**In search of the right pressure: the minimum direct gap of Na6AsPO8 (P23)**

Calculations with r2SCAN, performed in VASP, are used to locate the pressure at which Na6AsPO8 (P23) has a minimum direct gap of 4.42 eV, within 0.03 eV. Calculations are available only at the following settings: 0, 2.5, 5 and 7.5 GPa.

The first run, at 0 GPa, gives 4.15 eV. The search began at the very edge of the available settings, and that first result fell short. The next step was therefore 2.5 GPa, and it produced 4.34 eV. Direction correct, distance too short: the next run goes on to 5 GPa and gives 4.48 eV. No setting met the target. The results at 2.5 GPa and 5 GPa, which are neighbouring settings, bracket 4.42 eV, yet neither lies within the tolerance. The closer of the two is 5 GPa, at 4.48 eV, and a straight-line interpolation between them reaches the target near 3.9 GPa.